## Screening crystals that contain bromine by bulk modulus

Here we search 11 crystals that contain bromine for a bulk modulus of 13 GPa, to within 1 GPa. Each candidate is calculated in turn with rev-vdW-DF2, using VASP 6.6.1. The table below shows each candidate's formation energy, as found in earlier calculations.

```
candidate          formation energy (eV/atom)
HgBr (I4/mmm)                          -0.560
SnPbBr4 (R-3m)                         -1.072
FeBr2 (CdI2 type)                      -0.637
NiBr2 (CdI2 type)                      -0.603
In2BrCl (Amm2)                         -0.917
KSn2AsBr2 (P-6m2)                      -0.869
La2GeBr2 (R-3m)                        -1.683
GaSBr (Pmmn)                           -0.799
TiPbBr6 (P312)                         -1.320
PbIBr (P3m1)                           -1.038
NiBr2 (R-3m)                           -0.602
```

Previous results for crystals that contain bromine point to a simple pattern. Where the formation energy is higher, the bulk modulus is mostly higher as well, and the search follows that. The first candidate is NiBr2 (R-3m), with a bulk modulus of 27 GPa. Above target. Next is TiPbBr6, chosen for its lower formation energy (-1.320 eV/atom), and it gives 11 GPa. Too low, so the next pick has a higher formation energy. That is SnPbBr4, at -1.072 eV/atom, and it comes out at 16 GPa. The search ends without a match. Based on the results so far and the rule guiding the search, the wanted crystal should have a formation energy between -1.320 eV/atom and -1.072 eV/atom, but none of the untried candidates falls in that range. The closest result was TiPbBr6's, at 11 GPa. This took three runs in total.